This search asks which of 11 crystals that contain niobium reaches a formation energy of −0.59 eV/atom, within 0.09 eV/atom. The formation energy is computed for a single candidate at each step, with PBE in Quantum ESPRESSO 7.5.

From earlier calculations we already know the volume per atom of each candidate:

| candidate | structure | volume per atom (Å³) |
|---|---|---|
| NbW2Si6 | C2/m | 14.0 |
| Nb3VCN3 | Pmm2 | 10.5 |
| Ba4Zr2TiNbO12 | I4/mmm | 14.4 |
| NbIr3 | Cu3Au type | 15.1 |
| NbW4 | I4/mmm | 16.4 |
| ZrNbPb2O6 | P4/mmm | 14.2 |
| NbW6 | C2/m | 16.3 |
| Nb6PdPt | P4/mmm | 17.3 |
| Ta5NbC6 | Cmmm | 11.2 |
| NbMoN2 | P6_3/mmc | 10.4 |
| NbSi2BiO8 | I-4m2 | 11.9 |

Earlier results for crystals that contain niobium show that those with a larger volume per atom mostly have a higher formation energy. We use this to guide the choice. We start with NbW4, whose formation energy comes out as −0.05 eV/atom. That is too high, so the next candidate should have a smaller volume per atom: NbIr3, with 15.1 Å³. It gives −0.61 eV/atom. This is close enough, so the search ends with this crystal after two runs.